**The biaxial strain in the (0001) plane at which Al3GaInP5 (R3m) reaches a target density**

Calculations with GFN1-xTB in tblite were used to find the biaxial strain in the (0001) plane at which Al3GaInP5 (R3m) has a density of 3.00 g/cm³, within 0.01 g/cm³. Runs can be performed at 0, +1.2, +2.4 and +3.6 %, and at no other setting.

At 0 %, the first calculation gave 3.09 g/cm³. So far the result is too high. It is known that stretching a crystal usually lowers its density. The search therefore moves to +1.2 %. There the value is 3.04 g/cm³. A straight line through the last two runs reaches the target at about +2.2 %. The nearest available setting is +2.4 %, which gave 2.99 g/cm³. With 2.99 g/cm³ at +2.4 %, the target was reached.